The aim is to find the share of Mo replaced by Ti that brings the density of states near the Fermi level of Mo (bcc) to 0.62 states/eV per atom, within a tolerance of 0.08 states/eV per atom. The calculations are carried out with revTPSS in VASP 6.6.1. The crystal structures were relaxed beforehand with r2SCAN. No settings other than 0, 25, 50, 75 and 100 % could be computed in this series.

The series began at 100 %, with a result of 2.28 states/eV per atom. Because the first run was made at the extreme setting and its result was too high, the search can proceed in one direction only. The run at 50 % followed and gave 1.54 states/eV per atom. The change was in the right direction but insufficient, so the setting was moved further, to 25 %. It gave 0.83 states/eV per atom. The direction was correct but the step too small. Continuing to 0 % gave 0.63 states/eV per atom. The target is thus met within the tolerance, and the search concludes.